## Searching crystals of two elements for a given maximum zone-centre phonon frequency without LO shift

Here the aim is to find, among 10 crystals of two elements, one with a maximum zone-centre phonon frequency without LO shift of 120.7 cm⁻¹, within 10.0 cm⁻¹. The calculations use PBE+D3(BJ) in CP2K 2026.2 and cover one candidate at a time. Below, the mean nearest-neighbour distance of each candidate is given. All values stem from earlier calculations.

| candidate | structure | mean nearest-neighbour distance (Å) |
|---|---|---|
| SrSe | rock salt | 3.114 |
| SiS2 | P4_2/nmc | 2.154 |
| InAg3 | Cu3Au type | 2.942 |
| SnS2 | P4_2/nmc | 2.444 |
| GeSn | Pmma | 2.616 |
| SnSe2 | CdI2 type | 2.752 |
| CeO2 | fluorite | 2.358 |
| ZnS | P6_422 | 2.367 |
| LaBi2 | Cmmm | 3.337 |
| Li2S | antifluorite | 2.427 |

The choice is guided by earlier results. For crystals of two elements, those with a larger mean nearest-neighbour distance mostly show a lower maximum zone-centre phonon frequency without LO shift.

1. The search starts with GeSn. It gives 224.8 cm⁻¹.
2. Since this is too high, InAg3 is chosen next. Its mean nearest-neighbour distance, 2.942 Å, is larger. It gives 162.7 cm⁻¹.
3. A straight line through the last two results puts the target at a mean nearest-neighbour distance of about 3.162 Å. Of the candidates left, SrSe comes nearest, at 3.114 Å. It gives 137.5 cm⁻¹.
4. On a straight line through the last two points, the target lies at a mean nearest-neighbour distance of about 3.229 Å. LaBi2, with 3.337 Å, is nearest among those left. Its result is 126.4 cm⁻¹.

This crystal is the one sought. The search took four runs.